Longitudinal speed of sound among crystals of space group P3m1

Among 9 crystals of space group P3m1, the target is a longitudinal speed of sound of 3.36 km/s to within 0.10 km/s. Calculations use SevenNet-0 in SevenNet and treat one candidate at a time.

The mean atomic mass of each candidate is known in advance:

```
candidate	mean atomic mass (u)
VSiC2	26
Mg3CdO4	31
TaSiC2	58
Y3Al2InN6	43
Fe2Co5Cu3	60
AlInSbAs	85
InNi2AgBi	110
In2AsP	84
ZnInNiAs	78
```

For crystals of space group P3m1, earlier results indicate that the longitudinal speed of sound is mostly lower where the mean atomic mass is higher. The choice of candidates follows this trend.

First, Fe2Co5Cu3 is calculated. Its longitudinal speed of sound is 4.40 km/s.

Too high. Next is In2AsP, whose mean atomic mass is higher at 84 u. Result: 4.05 km/s.

Above target, so the search moves to AlInSbAs, with a higher mean atomic mass (85 u), and obtains 3.89 km/s.

The result exceeds the target. Moving to a higher mean atomic mass, we take InNi2AgBi (110 u), which gives 3.41 km/s.

This crystal fits the requirement within the tolerance, which completes the search after four runs.